## Tuning the heat capacity at 300 K of Li2Se (antifluorite) through the share of Li replaced by Na

Which share of Li replaced by Na brings the heat capacity at 300 K of Li2Se (antifluorite) to 24.61 J/(K·mol of atoms), give or take 0.04 J/(K·mol of atoms)? Runs with PBEsol in VASP 6.6.1 settle it. The available runs cover 0, 12.5, 50, 87.5 and 100 % and nothing in between.

At 50 %, the first calculation yields 24.08 J/(K·mol of atoms). That is too low, and a single run does not show which way to go, so a second run follows at 87.5 %. It gives 24.62 J/(K·mol of atoms). This lies close enough to the target to end the search. An interpolation between the runs places exactly 24.61 J/(K·mol of atoms) near 86.8 %.